Using LDA in Quantum ESPRESSO 7.5, the effective hole mass is calculated for candidates from a set of 10 crystals that contain indium, one after another, until one reaches 3.59 mₑ within 0.01 mₑ. All structures had first been relaxed using PBE, and these calculations start from the relaxed geometries. From earlier calculations, the minimum direct gap is known for every candidate. The values are shown below.

```json
[
  {"candidate": "ScGaInN3 (P3m1)", "minimum direct gap (eV)": 1.5},
  {"candidate": "ScAl2InN4 (P3m1)", "minimum direct gap (eV)": 1.6},
  {"candidate": "Y2Sc2InN5 (R3m)", "minimum direct gap (eV)": 1.1},
  {"candidate": "YScIn2N4 (Fmmm)", "minimum direct gap (eV)": 1.3},
  {"candidate": "Mg4NbInO8 (I-4)", "minimum direct gap (eV)": 2.5},
  {"candidate": "ScInN2 (R-3m)", "minimum direct gap (eV)": 2.3},
  {"candidate": "Y2ScInN4 (R3m)", "minimum direct gap (eV)": 1.4},
  {"candidate": "Y2ScInN4 (C2/m)", "minimum direct gap (eV)": 1.4},
  {"candidate": "AlGaInN3 (P3m1)", "minimum direct gap (eV)": 1.8},
  {"candidate": "AlIn2AsP2 (P3m1)", "minimum direct gap (eV)": 0.6}
]
```

For crystals that contain indium, earlier results show a general trend: where the minimum direct gap is larger, the effective hole mass is mostly larger. This trend guides the choice. The first calculation is made for AlIn2AsP2 and yields 0.11 mₑ. Because the last result is too low, the search moves to a crystal with a larger minimum direct gap, namely Mg4NbInO8 (2.5 eV). The result is 3.59 mₑ. Since this result is within the tolerance of the target value, the search among the candidates is complete.